Starting from 9 crystals that contain manganese, candidates were calculated one by one with MACE-MPA-0 in MACE to find one with a density of 18.46 g/cm³, within 0.20 g/cm³.

The mean atomic mass of every candidate was already known and is listed below.

\begin{tabular}{lrr}
\hline
candidate & structure & mean atomic mass (u) \\
\hline
Mn2FeCo2 & I4/mmm & 56.7 \\
MnFe3 & P-6m2 & 55.6 \\
MnPt5 & Cmmm & 171.7 \\
TaNbMnCr3 & R3m & 80.8 \\
Mn3Cr3Ge2 & P-6m2 & 58.3 \\
MnCoCuPd & Pmm2 & 71.0 \\
Mg3MnTe4 & P-4m2 & 79.8 \\
MnNi6O8 & R-3m & 35.7 \\
Mn5NiO8 & R-3m & 33.0 \\
\hline
\end{tabular}

Among crystals that contain manganese, a higher mean atomic mass mostly went with a higher density in earlier results, and the search made use of this.

The search began with MnNi6O8, whose density came out as 5.85 g/cm³. The value fell short of the target, so the search moved to a higher mean atomic mass, taking MnPt5 (171.7 u). It gave 18.58 g/cm³. With 18.58 g/cm³, MnPt5 came within the tolerance, and the search stopped after two runs.